I wanted to find the pressure at which the volume per atom of NbO2 (I4_1/a) reaches 11.31 Å³, within 0.01 Å³, using PBEsol calculations in the unnamed code. Only the settings 0, 1.5, 3 and 6 GPa are open to me for calculations.

I started at 1.5 GPa and obtained 11.53 Å³. At this point the result is too high. I know that pressure lowers the volume per atom, so the next setting to try is 6 GPa. It gave 11.31 Å³. The result lies within the tolerance of the target, so no further runs are needed.